# Selecting a crystal from films with (100) faces by its electron affinity

Which of 10 films with (100) faces has an electron affinity of 3.1 eV, within 0.2 eV? The electron affinity is calculated for one candidate at a time with PBE+D3(BJ) in CP2K 2026.2. Before these calculations, the structures had been relaxed with a different method, PBE.

For each candidate, the band gap is already known from previous calculations and is listed below.

| candidate | crystal structure | film | band gap (eV) |
|---|---|---|---|
| Bi2Se3(100) | Pnma | 5.8 Å | 1.0 |
| Mg2ZnO3(100) | C2/m | 6.4 Å | 2.3 |
| Cs2C2SN2O(100) | – | 8 Å, O at the surface | 4.1 |
| SnSiO4(100) | P2_1 | 4.6 Å | 2.8 |
| Al2InAs2P(100) | Imm2 | 8.2 Å | 1.3 |
| ZnSnN2(100) | Pca2_1 | 5.9 Å | 0.5 |
| LaLuO3(100) | Pnma | 12.0 Å | 3.1 |
| CsCSN(100) | – | 8 Å, S at the surface | 4.0 |
| Ga2O3(100) | C2/m | 18.2 Å | 1.9 |
| Na4AgCl5(100) | Immm | 6.0 Å | 1.5 |

In earlier results for films with (100) faces, the electron affinity mostly falls as the band gap rises, so that a larger band gap goes with a smaller electron affinity. The candidates are chosen accordingly. The search begins with LaLuO3(100), which gives 2.1 eV. Because the value is too low, the search turns to Mg2ZnO3(100), which has a smaller band gap (2.3 eV). The calculation gives 3.0 eV. That meets the target of 3.1 eV within the tolerance, and the search stops after two runs.